For LiMnO2 (Pmmn), we search for the pressure that brings the lattice parameter c to 5.31 Å. A result within 0.01 Å counts as a match. The method is PBE, and the program is VASP 6.6.1. Only the following settings are possible for the runs: 0, 2, 4 and 6 GPa.

We start at 0 GPa. The result is 5.46 Å.

The result was too high, so the setting had to change. From physics, pressure usually shortens the lattice parameters. This points to 4 GPa, which gave 5.35 Å.

From the last two runs, a straight line puts the target near 5.5 GPa. We use 6 GPa, which is nearest. This gives 5.31 Å.

This result is within the tolerance. The search took three runs in total.